Among crystals that contain nitrogen: a crystal with a target band gap

The search is among 13 crystals that contain nitrogen. The target is a band gap of 4.218 eV, within 0.100 eV. Calculations are made singly, with mBJ in VASP 6.6.1. For the structures, an earlier relaxation with r2SCAN was used.

The table below gives the known mean atomic mass of every candidate.

```
candidate      structure  mean atomic mass (u)
Sc3AlN4           P2_1/m                  27.2
YScAl4N6              Pm                  27.2
Al3B5N8               Cm                  15.4
Ga3In2N5             R3m                  50.9
Ga2InN3               R3                  49.4
Ga2InN3             Imm2                  49.4
ZnSnN2             I-42d                  53.0
Si3N4             P6_3/m                  20.0
AlIn2BN4              Cm                  40.4
YScAlN3             P3m1                  33.8
YSc2InN4            Cmmm                  43.7
BeSiN2              P3m1                  16.3
La2Sc8AlInN12       C2/m                  39.5
```

Earlier results for crystals that contain nitrogen show that those with a higher mean atomic mass mostly have a smaller band gap. This is used to guide the choice. The first choice is Sc3AlN4, with a result of 1.252 eV. The result is too low. A lower mean atomic mass is therefore sought. Al3B5N8 is chosen (15.4 u), and it gives 4.745 eV. The target is placed at a mean atomic mass of about 17.2 u by a straight line. The nearest candidate left is BeSiN2, with 16.3 u. It gives 4.196 eV. This crystal meets the requirement. The search is finished after three runs.